Here there are 10 crystals that contain vanadium, and the goal is the one whose density comes to 14.0 g/cm³, within 0.4 g/cm³. Each candidate is calculated separately with PBEsol, using VASP 6.6.1. For every candidate the mean atomic mass is already known, and here it is:

```
candidate   structure  mean atomic mass (u)
VW4C5           P-6m2                 84.64
VSi4C5            R3m                 22.33
HfTaVN3          P3m1                 75.40
VMn3       Cu3Au type                 53.94
V2Zn5Pt          C222                 77.98
NbVO5            C2/m                 31.98
Ta4VN5          P-6m2                 84.48
CaNbVO6            Cm                 31.10
NbVO4            Cmmm                 34.64
KVTeO            Pmm2                 58.41
```

We lean on earlier results for crystals that contain vanadium here, which show that those with a higher mean atomic mass mostly also have a higher density.

1. First up is NbVO4, which gives 5.3 g/cm³.
2. Since that is too low, Ta4VN5, with a higher mean atomic mass of 84.48 u, is next. Result: 13.7 g/cm³.

That matches the target of 14.0 g/cm³, so this is the crystal the search was after.